Which of 13 crystals that contain arsenic has a band gap of 1.5 eV, within 0.1 eV? To find out, we run HSE06 calculations in the unnamed code, one candidate per run. Just so it's clear where the structures come from, they had been relaxed with r2SCAN beforehand, not with the method used for these values. Here is the mean atomic mass of each candidate, which is already known:

```
candidate,mean atomic mass (u)
BAs (zinc blende),42.9
AlGa4As5 (R3m),68.0
In2AsN (R3m),79.6
AlGa2InSbAs3 (Cm),78.5
B4As3P (Cm),37.4
B5SbAs3P (R3m),43.2
GaIn4Sb3As2 (Cm),104.4
In6As5P (P3m1),91.2
Ga6As5P (Cm),68.7
GaIn3As4 (R3m),89.2
Ni5SiAs (P4/mmm),56.6
AlGaBiAs (P3m1),95.2
In2AgAsSe2 (I-4m2),95.1
```

Going by earlier results for crystals that contain arsenic, those whose mean atomic mass is higher mostly have a band gap that is smaller. That steers the next pick.

Our first calculation is for In2AgAsSe2, which comes to 0.6 eV. The result lies below the target. The next candidate therefore has a lower mean atomic mass, namely AlGa4As5 at 68.0 u, and gives 1.5 eV. So this is the crystal we were looking for.